We want the strain along [11-20] under uniaxial stress that brings the volume per atom of NbWS4 (P-6m2) to 18.11 Å³, to within 0.02 Å³. Calculations with PBE+D3(BJ) in VASP are used to find it. The workflow can run calculations only at -1, 0, +1 and +2 %.

We start at 0 % and obtain 17.99 Å³. The current value is too low. Since stretching a crystal usually gives it more volume, the next setting has to lie on the side that corrects this, which is +2 %. It gives 18.22 Å³. Fitting a straight line to the last two runs places the target at about +1.0 %. We take +1 %, the nearest available setting, which yields 18.11 Å³. That is close enough to 18.11 Å³ to fall within the tolerance, and the search stops after three runs.